Sequential PBEsol calculations in VASP 6.6.1 are used to identify, among 16 crystals that contain tantalum, a crystal with a density of 13.1 g/cm³ within 0.3 g/cm³. The mean atomic mass of each candidate is known beforehand and listed below.

```json
[
  {"candidate": "HfTaAl4C5", "structure": "R3m", "mean atomic mass (u)": 47.95},
  {"candidate": "Ti2TaSi3C6", "structure": "P3m1", "mean atomic mass (u)": 36.08},
  {"candidate": "KLiTa2O6", "structure": "Fm-3m", "mean atomic mass (u)": 50.39},
  {"candidate": "TaCr2AlSe6", "structure": "R3", "mean atomic mass (u)": 78.58},
  {"candidate": "ZrTaSiGe", "structure": "Pmmm", "mean atomic mass (u)": 93.22},
  {"candidate": "Sc2TaNbO8", "structure": "Cm", "mean atomic mass (u)": 40.98},
  {"candidate": "TiTaN2O", "structure": "Fmmm", "mean atomic mass (u)": 54.57},
  {"candidate": "TiTaCu6", "structure": "Pmm2", "mean atomic mass (u)": 76.26},
  {"candidate": "TaSn2BiO6", "structure": "Amm2", "mean atomic mass (u)": 72.33},
  {"candidate": "TaNbC", "structure": "P3m1", "mean atomic mass (u)": 95.29},
  {"candidate": "ZrTaSi2", "structure": "Pmmn", "mean atomic mass (u)": 82.09},
  {"candidate": "TaIr3", "structure": "P6_3/mmc", "mean atomic mass (u)": 189.40},
  {"candidate": "RbScTa2O6", "structure": "I-42m", "mean atomic mass (u)": 58.83},
  {"candidate": "TaMo2", "structure": "Cmcm", "mean atomic mass (u)": 124.28},
  {"candidate": "TaRe3Te4S4", "structure": "R3m", "mean atomic mass (u)": 114.85},
  {"candidate": "HfTaN2", "structure": "R3m", "mean atomic mass (u)": 96.86}
]
```

For crystals that contain tantalum, a higher density is mostly found together with a higher mean atomic mass, according to earlier results. Candidates are chosen accordingly.

Starting with HfTaN2, the density is 11.7 g/cm³. The last value lies below the target. Moving to a higher mean atomic mass, TaRe3Te4S4 (114.85 u) is calculated, and 8.8 g/cm³ is obtained. The rule of thumb fails for TaRe3Te4S4, showing that mean atomic mass is an incomplete guide. Further candidates are evaluated. To raise the result, TaMo2 is chosen for its higher mean atomic mass of 124.28 u. It gives 12.9 g/cm³. This crystal meets the criterion. The search ends after three runs.